Among 9 crystals of space group Cmmm that contain fluorine, I searched for one with a formation energy of −3.0411 eV/atom, within 0.0400 eV/atom. The calculations used PBE in SIESTA 5.4.2, one candidate per run. I looked up the volume per atom for each candidate in earlier calculations. The table below lists them.

```
candidate  volume per atom (Å³)
Li2YTe2F                   27.3
K2YTe2F                    32.0
Na2YTe2F                   29.0
LiFeF4                     11.4
GaCuF4                     13.2
Rb2YTe2F                   34.2
MgCrF4                     12.3
YAg2Te2F                   26.6
MgPdF4                     13.0
```

For crystals of space group Cmmm that contain fluorine, earlier results link the two properties. Those with a larger volume per atom mostly have a higher formation energy. I picked candidates on that basis. I started with YAg2Te2F, which gives −1.1565 eV/atom. The result is above the target. I moved to a crystal with a smaller volume per atom, MgCrF4 with 12.3 Å³. It comes out at −3.0530 eV/atom. The answer is MgCrF4, at −3.0530 eV/atom.